Exercise: at which biaxial strain in the (001) plane does the volume per atom of ZrNb2Pb3O9 (P4/mmm) reach 13.340 Å³, within 0.040 Å³? We answer this with PBEsol calculations in VASP. Consider only -2, -1, 0, +1 and +2 %, since runs at any other setting are not possible here.

At 0 %, the calculation yields 13.514 Å³.
With the value too high, the next setting is chosen on the side indicated by the fact that stretching a crystal usually gives it more volume. This is -2 %, and the result is 13.152 Å³.
A linear estimate based on the last two runs gives about -1.0 %. At -1 %, the nearest available setting, the result is 13.331 Å³.
The result is within the tolerance of the target value, so no further run is needed. The search took three runs.